I wanted to find the strain along [001] under uniaxial stress at which SiGeSn2 (P-4m2) has a mean nearest-neighbour distance of 2.6235 Å, give or take 0.0005 Å, and used PBEsol in Quantum ESPRESSO to get there. The only settings I can do runs at are 0, +1, +2 and +3 %.

First I tried 0 %. That gives 2.6135 Å. The current value is too low. I went to +2 % because stretching a crystal usually moves its atoms apart, and that run returned 2.6199 Å.

The straight line through the last two results hits the target around +3.1 %. The closest setting is +3 %, and that gives 2.6232 Å. That meets the target within the tolerance, after three runs.